# Searching films with (0001) faces for a chosen work function

To find which of 15 films with (0001) faces reaches a work function of 4.99 eV, to within 0.09 eV, the candidates go through PBE calculations in GPAW one at a time.

From earlier calculations, the mean nearest-neighbour distance of each candidate is already known:

```
candidate       crystal structure                     film  mean nearest-neighbour distance (Å)
NbCo3(0001)              P6_3/mmc                    8.3 Å                                2.483
AgAuPt2(0001)                   –   7 Å, Pt at the surface                                2.868
Pt2Si3(0001)             P6_3/mmc                   18.2 Å                                2.462
Co3Ir2(0001)                    –  10 Å, Ir at the surface                                2.486
NbGe2(0001)                P6_222                   11.4 Å                                2.636
Al3Ni2(0001)                    –  12 Å, Ni at the surface                                2.479
Ti(0001)                      hcp                    9.2 Å                                2.752
ZrNb3Mn2(0001)                  –  11 Å, Zr at the surface                                2.658
Mg2AlAu(0001)                   –   8 Å, Al at the surface                                2.737
AlCo2Si2(0001)              P-3m1                   13.9 Å                                2.320
LiIn2(0001)             CdI2 type                   21.7 Å                                3.028
Cd(0001)                      hcp                   13.2 Å                                3.020
CuAu2(0001)                 P-3m1                   13.4 Å                                2.690
LuSc(0001)                      –  11 Å, Sc at the surface                                3.235
In3Bi2(0001)                    –  14 Å, Bi at the surface                                3.353
```

The search is guided by earlier results for films with (0001) faces, in which a larger mean nearest-neighbour distance usually came with a smaller work function.

For Mg2AlAu(0001), the first candidate, the result is 4.16 eV.

Since the result is too low, the search turns to Pt2Si3(0001), whose mean nearest-neighbour distance is smaller at 2.462 Å. Its result is 4.32 eV.

The result lies below the target. We move to a crystal with a smaller mean nearest-neighbour distance, AlCo2Si2(0001) (2.320 Å), and get 4.96 eV.

The value lies within the tolerance, which makes this crystal the answer to the search.